This workflow searches 9 crystals of space group C2/m for an effective electron mass of 0.94 mₑ, accepting results within 0.03 mₑ. Each candidate is calculated in turn with PBEsol in the unnamed code.

Earlier calculations give the following values of band gap for the candidates.

| candidate | band gap (eV) |
|---|---|
| Lu2ScAlO6 | 3.85 |
| ScAlIn2O6 | 1.61 |
| La2ScGaO6 | 4.06 |
| Pb2SO5 | 3.11 |
| ScAlGa2O6 | 1.81 |
| ThZr2O6 | 4.39 |
| La2ScAlO6 | 3.97 |
| La2ScInO6 | 4.20 |
| Y2ScAlO6 | 4.25 |

Among crystals of space group C2/m, a larger band gap has mostly gone with a larger effective electron mass in earlier results. The search uses this to decide which candidate to try. We begin with Pb2SO5, which gives 0.57 mₑ. As the value falls short of the target, a crystal with a larger band gap is chosen next. This is La2ScInO6, at 4.20 eV, and the result is 0.86 mₑ. Too low. The next choice is ThZr2O6, whose band gap of 4.39 eV is larger, and it yields 1.49 mₑ. Linear estimate for the band gap at the target: about 4.22 eV. Nearest remaining candidate: Y2ScAlO6, at 4.25 eV, giving 0.93 mₑ. The value is close enough to 0.94 mₑ, so this is the crystal required.